Using PBEsol in VASP, we calculate the density of states near the Fermi level of ZrTa4C5 (C2/m) at several values of the thickness of a film with (100) faces until it reaches 0.328 states/eV per atom, within 0.002 states/eV per atom. Here the available settings are 4.6, 9.1, 13.7 and 18.3 Å, and results exist for no others.

A first calculation at 4.6 Å yields 0.584 states/eV per atom. We started at one end of the available settings, and the value there is too high. Only the settings on the opposite side can help, so the next run uses 13.7 Å and yields 0.334 states/eV per atom.

Since the last step helped without reaching the target, we continue in the same direction to 18.3 Å. The result is 0.329 states/eV per atom. Since this lies within the tolerance of the target value, we stop here, having made three runs in total.